### Among crystals that contain tin, one crystal with the wanted effective electron mass

The aim is to find, among 12 crystals that contain tin, one with an effective electron mass of 0.20 mₑ within 0.02 mₑ. Candidates are calculated one at a time with r2SCAN in VASP.

The table below lists the minimum direct gap for each candidate, taken from earlier calculations.

| candidate | structure | minimum direct gap (eV) |
|---|---|---|
| Na2SnCl6 | Fm-3m | 2.89 |
| SnPb4Te3S2 | R-3m | 0.58 |
| Ca4SnPbO8 | P2/m | 2.58 |
| ZnGa2SnN4 | Pm | 0.61 |
| Na2La2Sn3O10 | I4/mmm | 2.54 |
| SnSiO4 | I-4 | 4.18 |
| SnS2O6 | Pa-3 | 3.01 |
| CdSnSe2 | R3m | 1.11 |
| Si2SnO6 | C2 | 4.27 |
| Li2CdSnS4 | Pmn2_1 | 2.50 |
| Si4SnC5 | R3m | 2.90 |
| SnSe2 | I-42d | 1.68 |

For crystals that contain tin, previous results indicate that the effective electron mass is mostly larger where the minimum direct gap is larger. Candidates are chosen accordingly.

The first candidate is Si2SnO6, whose effective electron mass comes out as 0.58 mₑ. Since the result is too high, CdSnSe2 is chosen next for its smaller minimum direct gap of 1.11 eV. The result is 0.18 mₑ. This crystal fulfils the requirement. No further candidates are examined.